For CsKHfF6 (P3m1), the goal is a mean nearest-neighbour distance of 2.1880 Å within 0.0004 Å, and the biaxial strain in the (0001) plane that gives it is sought through PBEsol calculations in VASP. Runs are possible at -2.4, -1.2, 0, +1.2 and +2.4 % only, so the answer has to be one of these settings.

Starting at 0 %, the calculation gives 2.1917 Å. So far the result is too high, and because stretching a crystal usually moves its atoms apart, the search moves to -1.2 %. There the calculation gives 2.1898 Å.

The last two runs, joined by a straight line, point to about -2.3 %. The run is made at -2.4 %, the nearest available setting, with a result of 2.1879 Å. With this value inside the tolerance, the search stops after three runs.